Among 12 crystals of space group C2/c that contain oxygen, I looked for one with a volume per atom of 14.7 Å³, within 0.4 Å³. I calculated the volume per atom with PBE+U in VASP, one candidate at a time.

For all candidates the mean atomic mass was known beforehand, as listed here.

```
candidate	mean atomic mass (u)
Sr3CoSi2O8	36
FeNiGe2O6	36
MgMnSi2O6	23
TiNi2O5	31
Mg2Nb2VO8	32
Ba2CoO3	64
Li5VO5	15
MnAg2Se2O8	43
Cs2Rb2Mn2O5	57
Rb4Fe2O5	49
VTlGeO5	51
Gd3B2O6F3	46
```

I chose candidates using a trend from earlier results for crystals of space group C2/c that contain oxygen. Within this group, a higher mean atomic mass is mostly accompanied by a larger volume per atom.

1. I started with Sr3CoSi2O8, whose volume per atom came out as 13.3 Å³.
2. To bring the value up, I turned to a crystal with a higher mean atomic mass. That was MnAg2Se2O8, at 43 u, which gave 14.9 Å³.

Since this result is within the tolerance, I stopped here. This is the crystal the search was for.